Minimum direct gap among crystals that contain arsenic

We looked for a crystal among 8 crystals that contain arsenic whose minimum direct gap is 1.4 eV, with a tolerance of 0.1 eV. Each candidate was calculated in turn with HSE03 in VASP. The geometries were relaxed first, using LDA, and then kept fixed for these calculations.

Here is the mean atomic mass of each candidate, which is known before the search starts.

| candidate | structure | mean atomic mass (u) |
|---|---|---|
| In2AsP | P3m1 | 83.9 |
| Al2AsP | P3m1 | 40.0 |
| AlBAs2 | R3m | 46.9 |
| Ga2AsP | P3m1 | 61.3 |
| Al3In3Sb5As | P3m1 | 92.4 |
| B3AsPN | P3m1 | 25.4 |
| Al2GaSbAs2 | P3m1 | 65.9 |
| GaAlAs2 | R3m | 61.6 |

Our choice was guided by earlier results for crystals that contain arsenic, where those with a higher mean atomic mass mostly have a smaller minimum direct gap.

For In2AsP, our first candidate, we get a minimum direct gap of 0.8 eV. This is lower than we want, so we went to Al2GaSbAs2, whose mean atomic mass of 65.9 u is lower. We get 0.7 eV. Against our rule of thumb, Al2GaSbAs2 ends up further from the target. This shows that the mean atomic mass is not the only thing that counts, so we continued the search. We're under the target, so the next candidate should have a lower mean atomic mass. Al2AsP has 40.0 u, and it comes out at 2.4 eV. Following a straight line through the last two points, the target should be at a mean atomic mass of roughly 55.2 u. Ga2AsP (61.3 u) is the closest remaining candidate, and it gives 1.4 eV. Since this is within the tolerance of the target, we can stop here.